# Finding the biaxial strain in the (001) plane that gives Cs2Au2Br5Cl (Fmm2) the wanted volume per atom

To find at which biaxial strain in the (001) plane the volume per atom of Cs2Au2Br5Cl (Fmm2) comes to 34.94 Å³, within 0.20 Å³, we ran calculations with PBE in VASP 6.6.1. Only the settings -3, -1.5, 0, +1.5 and +3 % can be used for the calculations.

A first run at +1.5 % gives 37.38 Å³.

With the result too high, the choice of the next setting follows from the fact that stretching a crystal usually gives it more volume. Running −1.5 % gives 35.81 Å³.

A linear estimate from the last two runs puts the target at about −3.2 %. We run the nearest available setting, −3 %, and get 35.05 Å³.

That result is close enough to 34.94 Å³, and the search stops.